Runs with PBEsol in VASP are used to find the share of Zn replaced by Hg that brings the lattice parameter b of ZnCdTe2 (I-42d) to 8.897 Å, within 0.020 Å. The choice is limited to 0, 25, 50, 75 and 100 %, since runs are possible only there.

A first run at 100 % yields 9.209 Å. At the first setting, which lies at one end of those available, the value is too high. It follows that the next candidate is 50 %. This run gives 9.047 Å.

Through the last two results, a straight line meets the target at about 4 %, so the next run is at 0 %. It gives 8.908 Å. This meets the target of 8.897 Å within the tolerance after three runs.